### Selecting from films that contain antimony by electron affinity

We are given 9 films that contain antimony. We look for one whose electron affinity equals 4.370 eV to within 0.020 eV. Each candidate is calculated separately with HSE06 in VASP. Before these calculations, all structures had been relaxed with LDA.

Earlier calculations provide one number per candidate, the band gap. The table shows them.

<table>
<tr><th>candidate</th><th>crystal structure</th><th>film</th><th>band gap (eV)</th></tr>
<tr><td>AlSb(110)</td><td>zinc blende</td><td>19.5 Å</td><td>1.2</td></tr>
<tr><td>Bi3SbTe5Se(010)</td><td>Cm</td><td>8.6 Å</td><td>0.8</td></tr>
<tr><td>BiSb(11-20)</td><td>R3m</td><td>8.8 Å</td><td>0.3</td></tr>
<tr><td>AlGaSbAs(11-20)</td><td>P3m1</td><td>8.3 Å</td><td>1.6</td></tr>
<tr><td>Sb4Te3S3(010)</td><td>C2/m</td><td>8.1 Å</td><td>1.3</td></tr>
<tr><td>B2SbAs(11-20)</td><td>R3m</td><td>7.0 Å</td><td>1.0</td></tr>
<tr><td>Al5InSb6(10-10)</td><td>P31m</td><td>6.5 Å</td><td>1.1</td></tr>
<tr><td>Ga3SbP2(11-20)</td><td>P3m1</td><td>6.0 Å</td><td>0.8</td></tr>
<tr><td>IrSbS(100)</td><td>Pmn2_1</td><td>3.8 Å</td><td>0.6</td></tr>
</table>

We can use a trend found in earlier results for films that contain antimony. In these crystals, the electron affinity is mostly smaller where the band gap is larger. That guides our choice.

The search begins with Ga3SbP2(11-20), which gives 4.705 eV. We are above the target. We therefore move to a larger band gap. The candidate AlSb(110) has 1.2 eV and gives 4.022 eV. A linear estimate from the last two results suggests a band gap of about 1.0 eV. Among those left, B2SbAs(11-20) is nearest, at 1.0 eV. Its result is 4.410 eV. We draw a straight line through the last two results. It reaches the target near a band gap of 1.0 eV. The closest candidate left is Al5InSb6(10-10) (1.1 eV), which gives 4.367 eV. This is within the tolerance. So this crystal is the one we were looking for.